The search covers 10 crystals that contain cobalt. The goal is a formation energy of 0.2599 eV/atom within 0.0200 eV/atom, calculated for each candidate in turn with PET-OMat-S in UPET.

The following table shows, for each candidate, the mean nearest-neighbour distance that earlier calculations report.

| candidate | structure | mean nearest-neighbour distance (Å) |
|---|---|---|
| MnCoNi2Pd2Pt2 | Pmmm | 2.6416 |
| Fe7CoNi5Pt | P4mm | 2.4965 |
| CoCuAgPt | Pmmm | 2.6406 |
| CoCuPt2 | P-6m2 | 2.6450 |
| AlCoNiIr | F-43m | 2.5315 |
| CoGe | NiAs type | 2.4043 |
| Co5Ag6Au | P3m1 | 2.6356 |
| CoNiCuMo | I-4m2 | 2.5381 |
| Hf2CoPt3Si4 | Cm | 2.4354 |
| TiCo5 | R32 | 2.4878 |

Past results for crystals that contain cobalt guide the search. In these crystals a larger mean nearest-neighbour distance mostly means a higher formation energy.

The search begins with CoNiCuMo. The calculation yields a formation energy of 0.1152 eV/atom. Since the value falls short of the target, Co5Ag6Au comes next, with a larger mean nearest-neighbour distance of 2.6356 Å. It gives 0.2550 eV/atom. The value is close enough to 0.2599 eV/atom, so this crystal is the answer.